## A crystal with a set maximum zone-centre phonon frequency without LO shift, sought among crystals of space group P-6m2

The task is to find, among 12 crystals of space group P-6m2, a crystal whose maximum zone-centre phonon frequency without LO shift is 590.53 cm⁻¹, with a tolerance of 20.00 cm⁻¹. Each candidate is calculated in turn using MACE-MPA-0 in MACE 0.3.16.

Earlier calculations give the volume per atom for every candidate, as set out in the following table.

```
candidate  volume per atom (Å³)
ScAlN2                   11.722
VPd4Ge                   15.149
CaLa3As3S                32.921
Pt4GePb                  17.253
Mn3Cr3Ge2                12.138
Ti4ZnPbC2                14.782
MgBe3                    11.257
Ni4Bi3Sb                 19.427
Ni2SnBi                  18.769
HgOs4Pb                  16.668
Ca3ZnO4                  15.604
NbAg2AuO4                14.774
```

Within crystals of space group P-6m2, earlier calculations suggest that a larger volume per atom usually comes with a lower maximum zone-centre phonon frequency without LO shift. That tendency guides which candidate is tried next.

First, Ni4Bi3Sb is calculated, giving 207.85 cm⁻¹. As the result lies below the target, the next choice is MgBe3, with a smaller volume per atom of 11.257 Å³. It gives 578.54 cm⁻¹. This crystal is therefore the one we were looking for, and no further candidates need checking.